For Na3TaNb2O9 (P-3m1), the question is which pressure brings the minimum direct gap to 2.02 eV, within 0.01 eV. This is answered by calculations with PBE in SIESTA. Runs are limited to 0, 5, 10 and 15 GPa, and no intermediate settings are available.

The first run, at 5 GPa, gives 1.97 eV.

The value falls short of the target. Since one run alone does not indicate the direction, we try 0 GPa next and obtain 1.90 eV.

From the last two runs, a linear estimate puts the target at roughly 8.6 GPa. The run at 10 GPa, the nearest available setting, gives 2.02 eV.

The target value is thus reached within the tolerance, and the search ends at this point.